**Determining the biaxial strain in the (0001) plane that yields a target volume per atom in Ba4HfO6 (R-3c)**

At which biaxial strain in the (0001) plane does the volume per atom of Ba4HfO6 (R-3c) come to 18.31 Å³, within a tolerance of 0.02 Å³? Calculations with PET-OMat-S+D3(BJ), carried out in UPET, are used to answer this. Runs were possible at -0.5, 0, +0.5 and +1 % only, and the discussion below is confined to these settings.

The search begins at 0 %, where the result is 18.45 Å³. At -0.5 %, the calculation gives 18.31 Å³. This setting was selected because the preceding value was too high and because stretching a crystal usually gives it more volume. This is sufficiently close to the target value of 18.31 Å³, and the search ends here.